The density of LaPb3 (Cu3Au type) should come to 10.75 g/cm³, within 0.02 g/cm³. I search over the biaxial strain in the (001) plane, with PBEsol in GPAW. Runs are possible at -2, -1, 0, +1 and +2 % only.

At 0 % the result is 10.90 g/cm³.

So far the result is too high. I know that stretching a crystal usually lowers its density. That points to +1 %, and there I got 10.82 g/cm³.

A straight line through the last two runs reaches the target at about +1.9 %. The nearest setting available is +2 %, which gives 10.74 g/cm³.

That is within the tolerance, so I stop here.